The target is a mean nearest-neighbour distance of 2.6183 Å for Al2Au (antifluorite), within 0.0010 Å. I varied the biaxial strain in the (001) plane and calculated each setting with AM05 in SIESTA 5.4.2. At the moment the only settings I can compute are -1, 0, +1 and +2 %.

Starting at +1 %, I got 2.6104 Å. Right now the value is too low. Since stretching a crystal usually moves its atoms apart, I moved to +2 %. The value there is 2.6185 Å. That is within the tolerance, so the search stops here. By interpolation between the runs, 2.6183 Å falls at about +1.98 %.